### Locating the biaxial strain in the (001) plane at which CaMgHfGe2 (Cmmm) reached the desired density

The search concerned CaMgHfGe2 (Cmmm): at which biaxial strain in the (001) plane would its density be 6.040 g/cm³, within 0.020 g/cm³? It was carried out with PBE in CP2K 2026.2. Only the settings -2, -1, 0, +1 and +2 % were open to calculation.

A first run was made at −2 %. It gave 6.195 g/cm³. The current result was too high. As stretching a crystal usually lowers its density, the setting was moved to −1 %, where the value came out at 6.114 g/cm³. The last two runs, joined by a straight line, pointed to about −0.1 %. The next run was therefore made at 0 %, the nearest setting available, and gave 6.034 g/cm³. Since the value was within the tolerance, the search concluded, having required three runs in all.